At which strain along [1-100] under uniaxial stress does the density of WMoTeSe3 (P3m1) come to 8.52 g/cm³, within 0.01 g/cm³? Calculations with PET-OMat-S+D3(BJ) in UPET 0.3.1 answer this. The available settings are limited to -2.25, -1.5, -0.75 and 0 %, and no runs are possible between or beyond them.

The search begins at -2.25 %. The result is 8.63 g/cm³. With the result too high, the choice of the next setting follows from the fact that stretching a crystal usually lowers its density. Running -0.75 % gives 8.56 g/cm³. Drawing a straight line through the last two results gives about +0.11 % for the target. The closest setting that can be run is 0 %. It gives 8.52 g/cm³. This is within the tolerance, so the search ends here after three runs.